To find which of 9 crystals of space group Imm2 reached a minimum direct gap of 1.4 eV, within 0.1 eV, candidates were calculated singly with PBE in CP2K.

Earlier calculations had already given the volume per atom of each candidate, as listed below.

```
candidate   volume per atom (Å³)
BaCaZr2O6                 14.434
Ga2InP3                   22.745
Si7Ge3                    21.376
BaCaTi2O6                 12.954
Si2N2O                    12.208
Al2Ga3Sb4P                28.246
Zn3Hg2SeS4                23.517
AlGa2P2N                  17.199
AlGa2As3                  23.900
```

For crystals of space group Imm2, earlier results suggested that a larger volume per atom usually meant a smaller minimum direct gap, so the search followed that lead.

The first candidate was AlGa2P2N, with a minimum direct gap of 0.4 eV. Since the value was below the target, Si2N2O was tried next, with a smaller volume per atom of 12.208 Å³. The result was 4.7 eV. Fitting a straight line to the two latest results gave a volume per atom of about 16.038 Å³. The nearest remaining candidate, BaCaZr2O6 with 14.434 Å³, yielded 3.7 eV. Here the trail went cold. The wanted crystal, going by the results and the rule that had shaped the search, needed a volume per atom between 14.434 Å³ and 17.199 Å³. Every candidate still waiting to be tried fell outside those bounds. Of all the crystals computed, AlGa2P2N's value of 0.4 eV had been the closest.